Which of these 11 crystals of space group Cm reaches a minimum optical phonon frequency of 75.61 cm⁻¹, to within 2.00 cm⁻¹? To find out, we run PBEsol calculations in GPAW, one crystal after another. For every candidate the mean atomic mass is known in advance, as shown here.

| candidate | mean atomic mass (u) |
|---|---|
| In3SbAsP | 95.4 |
| Zn5HgTe6 | 107.8 |
| Al2Ga3Sb3As2 | 77.8 |
| Cd4Te2SeS | 102.0 |
| Al2InBiP2 | 73.3 |
| Zn2CdHgS4 | 71.5 |
| Al2InAsP2 | 50.9 |
| Al2InSbP2 | 58.7 |
| Si3GeSnC3 | 39.0 |
| Si5Ge3 | 44.8 |
| LiBSe2 | 43.9 |

For crystals of space group Cm, earlier calculations suggest that as mean atomic mass rises, minimum optical phonon frequency tends to fall. The choice of the next candidate follows this trend. First up is Al2Ga3Sb3As2. The calculation gives a minimum optical phonon frequency of 48.63 cm⁻¹. The result is below the target. Next is Al2InSbP2, whose mean atomic mass is lower at 58.7 u, and it comes out at 64.99 cm⁻¹. Drawing a straight line through the two latest results, we expect the target near a mean atomic mass of 46.3 u. The closest remaining candidate is Si5Ge3 (44.8 u), which gives 74.62 cm⁻¹. This is the crystal we were looking for, and the search ends here.